# Search among crystals that contain oxygen for a given mean nearest-neighbour distance

This memo covers a search through 14 crystals that contain oxygen for a mean nearest-neighbour distance of 2.188 Å, with a tolerance of 0.020 Å. I run SevenNet-l3i5 calculations in SevenNet on one candidate at a time. I start from the mean atomic mass, which is available for all candidates:

```
candidate      structure  mean atomic mass (u)
Cs3Ta2NbO9         P-3m1                 66.50
LaY2ScO6            P3m1                 45.77
Zn2SnO4           spinel                 44.78
Lu2O3              P-4m2                 79.59
Sc2GaInSi4O14         C2                 27.76
ScHfTiCuO6            R3                 43.09
Hf2TiWO8              Pm                 59.72
Zr4SiO10            R-3m                 36.86
La2ScO2           I4/mmm                 70.95
Ba3SrZr4O12           Pm                 52.82
Ba2ScTiO6          Fm-3m                 46.35
YPO4            I4_1/amd                 30.65
Zr3TiO8           I4/mmm                 37.46
KScHf2O6          P4/mmm                 53.70
```

I picked the candidate using earlier results for crystals that contain oxygen, where the mean nearest-neighbour distance is mostly larger when the mean atomic mass is higher.

For Zr3TiO8, the first candidate, I get 2.165 Å. Since the result is below the target, I picked a crystal with a higher mean atomic mass: ScHfTiCuO6, at 43.09 u. It gives 1.991 Å. This is against the rule of thumb: ScHfTiCuO6 lies further from the target than before. Other factors besides mean atomic mass play a part, so I keep searching. Since the result is below the target, I picked a crystal with a higher mean atomic mass: KScHf2O6, at 53.70 u. It gives 2.186 Å. This is the crystal I was looking for, so the search ends here.